The task is to determine the share of Al replaced by Sc that brings the lattice parameter a of YAl3O6 (R3) to 5.454 Å ± 0.020 Å, by calculations with MACE-MPA-0+D3(BJ) in MACE 0.3.16. No setting other than 0, 33.3, 66.7 and 100 % is available for a run.

Starting at 33.3 %, the calculation returns 5.198 Å.

A second point is needed, as the first is too low and says nothing about the trend. At 66.7 % the value is 5.310 Å.

The last step went the right way but not far enough. The next run, at 100 %, gives 5.448 Å.

With the target at 5.454 Å, the result falls within the tolerance. The search therefore stops.

For reference, the runs are tabulated below in the sequence in which they were carried out.

```
share replaced (%)	a (Å)
33.3	5.198
66.7	5.310
100	5.448
```